## Finding the pressure that gives Si4SnC5 (R3m) a chosen volume per atom

For Si4SnC5 (R3m), the question is which pressure brings the volume per atom to 10.87 Å³, within 0.03 Å³. Runs with PET-MAD-S 1.6 in UPET settle it. We are restricted to the settings 0, 3, 6, 9 and 12 GPa, since these are the only ones for which calculations can be run.

At 0 GPa, the starting point, the result is 11.48 Å³. It helps here to recall that pressure lowers the volume per atom. The value obtained so far is too high, so the next run uses 6 GPa, on the side this indicates, and yields 11.15 Å³. A straight line through the last two points meets the target at about 11.1 GPa. The nearest available setting, 12 GPa, yields 10.86 Å³. The result meets the target of 10.87 Å³ within the tolerance, which ends the search after three runs.